# Which of the crystals that contain aluminium has the wanted effective electron mass

Among 10 crystals that contain aluminium, we look for an effective electron mass of 0.606 mₑ with a tolerance of 0.020 mₑ. The effective electron mass of each candidate is calculated with vdW-DF-C09 in SIESTA, one at a time.

From earlier calculations, the band gap of every candidate is already known:

| candidate | structure | band gap (eV) |
|---|---|---|
| AlPSe4 | I-4 | 0.9 |
| ScAlBi2O6 | R3 | 1.7 |
| YAl3P2N2 | Cm | 0.7 |
| MgAl2SiO6 | P-6m2 | 1.4 |
| YAl3P4 | Cm | 1.5 |
| Al2Cu2SeS3 | C2 | 1.8 |
| Al3As2P | P3m1 | 1.4 |
| ScAlN2 | P4/mmm | 0.6 |
| AlIn2AsP2 | I-4m2 | 0.9 |
| Ba2TaAlO6 | Fm-3m | 3.6 |

For crystals that contain aluminium, earlier results give a useful rule: when the band gap is larger, the effective electron mass is mostly larger too. The choice below follows this rule. First, ScAlBi2O6 is calculated. The result is an effective electron mass of 1.179 mₑ. The value exceeds the target, so a crystal with a smaller band gap comes next. For ScAlN2, with 0.6 eV, the result is 0.216 mₑ. The result is below the target. The next choice is a crystal with a larger band gap: YAl3P4, at 1.5 eV. It gives 0.597 mₑ. YAl3P4 meets the target with 0.597 mₑ. The search took three runs.